**Identifying, among crystals of space group P3m1, a crystal with a specified effective hole mass**

The search covers 9 crystals of space group P3m1, of which one with an effective hole mass of 1.490 mₑ, to within 0.050 mₑ, is required. Each candidate is calculated individually with r2SCAN+rVV10 in the unnamed code. The candidates, together with their band gaps from earlier calculations, are listed below.

\begin{tabular}{lr}
\hline
candidate & band gap (eV) \\
\hline
Ga5InN6 & 1.2 \\
WMo3Te7Se & 0.6 \\
MgHfGe2O5 & 1.3 \\
Sn4SeS7 & 1.6 \\
Mg2Zn2Cd2Se5S & 1.6 \\
ZnPbTe2 & 0.6 \\
MgZn5Te3Se3 & 1.2 \\
GaB2SbAs2 & 0.5 \\
HfSi5C6 & 1.3 \\
\hline
\end{tabular}

The choice is guided by a trend in earlier results for crystals of space group P3m1: those with a larger band gap mostly show a larger effective hole mass.

For ZnPbTe2, the first candidate, the calculation yields 0.376 mₑ.

Since the value falls short of the target, the next candidate should have a larger band gap. The choice falls on Ga5InN6 (1.2 eV), which gives 0.600 mₑ.

This result is too low, so a crystal with a larger band gap is taken next: Sn4SeS7, with a band gap of 1.6 eV. It gives 1.504 mₑ.

This crystal thus satisfies the criterion, and the search ends here.